# Finding the strain along [11-20] under uniaxial stress that gives AlBPN (P3m1) the uniaxial stress I want

The aim is to locate the strain along [11-20] under uniaxial stress for which the uniaxial stress of AlBPN (P3m1) comes to -3.6 GPa within 0.4 GPa, using LDA in SIESTA. We can run the calculation at -1, -0.5, +0.5 and +1 % and at no other setting.

Starting at +0.5 %, the calculation yields 1.7 GPa.

The value so far is too high, and since more stretching needs more tensile stress, the next setting to try is -1 %, which gives -3.6 GPa.

That is within the tolerance of the target, so the search stops here.